Which of 12 crystals that contain gallium has a minimum direct gap of 3.77 eV, to within 0.10 eV? We calculate the minimum direct gap for one candidate at a time, using WC in FLEUR MaX-R8.1. The crystal structures used here had already been relaxed with r2SCAN, which is a different method.

For every candidate we already know the mean atomic mass, as shown in the following table.

```
candidate     structure  mean atomic mass (u)
GaInN2             R-3m                    53
Ga4As3P            Amm2                    67
GaS                Pnnm                    51
Al2GaP3            P3m1                    36
Sc2GaIn2N5          R3m                    46
GaAs        zinc blende                    72
LiGaO2         I4_1/amd                    27
GaN           rock salt                    42
AlGa2Sb3           P3m1                    89
GaCuO2             R-3m                    41
Sc2Ga2InN5          R3m                    41
YGa5N6            P-3m1                    43
```

Earlier results for crystals that contain gallium show that those with a higher mean atomic mass mostly have a smaller minimum direct gap. We use this to guide our choice. The first candidate is Al2GaP3. Its minimum direct gap comes out as 1.99 eV. That is too low, so we pick a crystal with a lower mean atomic mass: LiGaO2, whose mean atomic mass is 27 u. It gives 3.73 eV. The result is near enough to 3.77 eV, and this crystal is the one we wanted.